We want to find the pressure at which AlB3N4 (P-6m2) has a lattice parameter c of 12.2311 Å, give or take 0.0700 Å. To find it, we run MACE-MPA-0+D3(BJ) in MACE 0.3.16. We can only run the calculation at a fixed set of settings, namely 0, 2, 4 and 6 GPa.

At 0 GPa, the first calculation comes out at 13.3801 Å. The current value is too high. It is known that pressure usually shortens the lattice parameters. Following that, the next setting is 2 GPa, with a result of 12.8768 Å. If we draw a straight line through the last two runs, it reaches the target at about 4.6 GPa. The nearest setting we can use is 4 GPa, and that gives 12.2412 Å. That is within the tolerance, so the search ends here, after three runs.